### Screening crystals of three elements for a chosen longitudinal speed of sound

Which of these 14 crystals of three elements has a longitudinal speed of sound of 7.77 km/s, within 0.20 km/s? We calculate the longitudinal speed of sound one candidate at a time with PBEsol in VASP 6.6.1.

We already have the mean nearest-neighbour distance for all candidates from earlier calculations. Here they are.

```
candidate,structure,mean nearest-neighbour distance (Å)
GaAl3As4,P-43m,2.4580
MgZn2Se3,P3m1,2.4665
Sc5InN6,C2/m,2.2182
KBiO3,cubic perovskite,2.2839
Sn2SbCl,P-6m2,3.0712
Al4As3P,P3m1,2.4234
Al3GaSb4,Pm,2.6585
AlCuPt2,P4/mmm,2.6367
HfTi2N3,Immm,2.1263
Fe2Se3S,Pm,2.2780
Sc4Ag3Rh,Im-3m,2.8842
YPb3S4,Pm-3m,2.9075
ZnTlF3,cubic perovskite,2.2291
MgGeO3,R-3,1.9022
```

Among crystals of three elements, a larger mean nearest-neighbour distance has mostly gone with a lower longitudinal speed of sound in earlier results. That guides which candidate we try.

The first calculation, for KBiO3, gives a longitudinal speed of sound of 5.38 km/s. Too low, which points to a smaller mean nearest-neighbour distance. HfTi2N3, at 2.1263 Å, gives 7.80 km/s. The search stops with this crystal, since it is the one we were looking for.